This section describes a search among 9 crystals of space group P6_3mc for a minimum direct gap of 0.19 eV, with a tolerance of 0.03 eV. Calculations are performed with r2SCAN in GPAW 26.7.0, one candidate at a time. These calculations were performed on structures that had already been relaxed at the PBEsol level. For all candidates, the mean atomic mass is available in advance, as listed below.

```
candidate  mean atomic mass (u)
BaNiO3                    48.80
SiPbC2                    64.83
AlGa2P3                   43.23
Ga3As2P                   65.00
SnC                       65.36
VInC2                     47.45
TaInC2                    79.95
HgCdSe2                  117.74
NbInC2                    57.94
```

Earlier results for crystals of space group P6_3mc show that those with a higher mean atomic mass mostly have a smaller minimum direct gap. This is used to guide the choice of candidates.

The first candidate is BaNiO3, for which a minimum direct gap of 1.72 eV is obtained. A higher mean atomic mass is sought in the next candidate because the last result lies above the target. This leads to HgCdSe2, with 117.74 u, which gives 0.17 eV. With this result inside the tolerance, the crystal is identified as the one sought, after two runs.